Target: a product of resistivity and mean free path of 12.6 ×10⁻¹⁶ Ω m², within 0.2 ×10⁻¹⁶ Ω m², from a pool of 11 crystals of the Cu3Au type. Each run covers one candidate, using PBE in VASP 6.6.1. For each candidate, the volume per atom from earlier calculations is as follows.

```
candidate  volume per atom (Å³)
LuGa3                      18.8
ScAl3                      17.3
VPd3                       14.8
KAg3                       23.2
ScIn3                      23.4
MnNi3                      11.3
Mn3Ge                      12.1
ZrIr3                      15.7
ScGa3                      17.5
LuPd3                      17.1
RhIr3                      14.4
```

The choice is guided by earlier results for crystals of the Cu3Au type: where the volume per atom is larger, the product of resistivity and mean free path is mostly larger as well.

A first run on ScAl3 yields 13.3 ×10⁻¹⁶ Ω m². Above target, so we choose a smaller volume per atom. ZrIr3 (15.7 Å³) gives 8.1 ×10⁻¹⁶ Ω m². A linear estimate based on the last two results gives a volume per atom of about 17.1 Å³. Of the remaining crystals, LuPd3 is closest at 17.1 Å³, and its result is 12.7 ×10⁻¹⁶ Ω m². Here the search ends, since this is the crystal that was looked for.